# Screening of scandium-doped crystals that contain oxygen for a given change in volume per atom

Among 13 scandium-doped crystals that contain oxygen, we searched for one with a change in volume per atom of -2.39 % to within 0.20 %. Each candidate was calculated in turn with PBEsol as implemented in VASP.

Earlier calculations provide the distance to the site's neighbours for every candidate. These values are given in the following table.

| candidate | crystal structure | defect | mean distance to neighbours (Å) |
|---|---|---|---|
| Ga3InO6 | R3 | Sc-doped, cell of 40 atoms | 2.1208 |
| CaIn2O4 | spinel | Sc-doped, cell of 28 atoms | 2.0352 |
| CeZr3O8 | Amm2 | Sc-doped, cell of 24 atoms | 2.2498 |
| ZrHf3O8 | Pmm2 | Sc-doped, cell of 24 atoms | 2.0922 |
| LuYO3 | P3m1 | Sc-doped, cell of 30 atoms | 2.0465 |
| Y2Si2O7 | C2/m | Sc-doped, cell of 33 atoms | 2.1212 |
| YNbO4 | P2/c | Sc-doped, cell of 24 atoms | 2.2682 |
| ZnO | wurtzite | Sc-doped, cell of 36 atoms | 1.9922 |
| Al3GaO6 | R3 | Sc-doped, cell of 40 atoms | 2.0654 |
| SrHf2PbO6 | I-42m | Sc-doped, cell of 40 atoms | 2.0914 |
| Ba2TiSnO6 | Fm-3m | Sc-doped, cell of 40 atoms | 2.1129 |
| InCuO2 | R-3m | Sc-doped, cell of 28 atoms | 2.1278 |
| IrO2 | P4_2/mnm | Sc-doped, cell of 24 atoms | 2.0457 |

The search is guided by a trend seen in earlier results for scandium-doped crystals that contain oxygen. In these, a larger distance to the site's neighbours is mostly accompanied by a smaller change in volume per atom.

The first calculation, for Sc-doped Ba2TiSnO6, gave 0.32 %. The value was too high. The next candidate, Sc-doped YNbO4, has a larger distance to the site's neighbours of 2.2682 Å, and it gave -2.46 %. It is therefore the crystal that was looked for. The search required two runs.